Among 14 crystals of three elements, one with a minimum direct gap of 6.552 eV ± 0.200 eV is to be found. SCAN calculations in VASP are made for one candidate at a time. Prior to these calculations, the structures were relaxed with PBE.

Already available for all candidates is the mean atomic mass, as listed below.

```json
[
  {"candidate": "Ti3GeO8 (P-4m2)", "mean atomic mass (u)": 28.69},
  {"candidate": "Si2CO6 (C222)", "mean atomic mass (u)": 18.24},
  {"candidate": "Pb4SeS3 (R-3m)", "mean atomic mass (u)": 125.49},
  {"candidate": "ZrGeO4 (I4_1/a)", "mean atomic mass (u)": 37.98},
  {"candidate": "ZrHfO4 (P4/mmm)", "mean atomic mass (u)": 55.62},
  {"candidate": "Sc2GaN3 (I4/mmm)", "mean atomic mass (u)": 33.61},
  {"candidate": "Pb5Te4S (I4/mmm)", "mean atomic mass (u)": 157.85},
  {"candidate": "SrMgF4 (P4/mmm)", "mean atomic mass (u)": 31.32},
  {"candidate": "AlGaO3 (R-3)", "mean atomic mass (u)": 28.94},
  {"candidate": "AlGa4As5 (I-4)", "mean atomic mass (u)": 68.05},
  {"candidate": "Ba4HfO6 (R-3c)", "mean atomic mass (u)": 74.89},
  {"candidate": "MgCdTe2 (R3m)", "mean atomic mass (u)": 97.98},
  {"candidate": "HfSiO4 (R-3m)", "mean atomic mass (u)": 45.10},
  {"candidate": "MgCdSe2 (P3m1)", "mean atomic mass (u)": 73.66}
]
```

For crystals of three elements, earlier results indicate that the minimum direct gap is mostly smaller when the mean atomic mass is higher. This trend was applied when selecting candidates.

A first calculation for AlGaO3 yields 4.535 eV. With the result below the target, Si2CO6 is calculated next, as its mean atomic mass of 18.24 u is lower. This yields 6.456 eV. This crystal is therefore the one that was sought, and the search ends after two runs.